**Setting the lattice parameter a of HfN (rock salt) by varying the share of Hf replaced by Sn**

Which share of Hf replaced by Sn gives HfN (rock salt) a lattice parameter a of 4.54 Å, allowing 0.01 Å? The answer comes from calculations with PBEsol, run in VASP 6.6.1. Runs can only be done at 0, 6.25, 12.5 and 25 %. Nothing in between is available.

Starting at 6.25 %, the calculation returns 4.51 Å. This is too low, and a single run does not show which way to go. A second run at 0 % gives 4.49 Å. The linear estimate from the last two runs puts the target near 15.6 %. We run at 12.5 %, the closest setting, and obtain 4.56 Å. Between the neighbouring settings 6.25 % and 12.5 % the result passes 4.54 Å, yet neither lands within the tolerance. 12.5 % is nearer, at 4.56 Å. By straight-line interpolation, the target would be reached at about 10.0 %.